# Selecting from crystals of the WC type by lattice parameter c

We search 16 crystals of the WC type for a lattice parameter c of 4.14 Å within 0.08 Å, calculating each candidate separately with CHGNet 0.3.0 in the chgnet package. The following table gives the known mean atomic mass for all candidates.

| candidate | mean atomic mass (u) |
|---|---|
| IrRu | 146.64 |
| WP | 107.41 |
| TaN | 97.48 |
| MgIn | 69.56 |
| MoC | 53.98 |
| CrN | 33.00 |
| CoPd | 82.68 |
| NiPd | 82.56 |
| CdPd | 109.41 |
| NbAs | 83.91 |
| CuRh | 83.23 |
| PtIr | 193.65 |
| NbN | 53.46 |
| CdAg | 110.14 |
| MoP | 63.46 |
| NbP | 61.94 |

For crystals of the WC type, earlier results link a higher mean atomic mass to a larger lattice parameter c in most cases, and the choice of the next candidate follows this trend. We start with CdAg, whose lattice parameter c comes out as 4.77 Å. That is too high, so the next candidate has a lower mean atomic mass: NiPd, at 82.56 u. It gives 4.20 Å. This is the crystal the search looks for, so the search stops.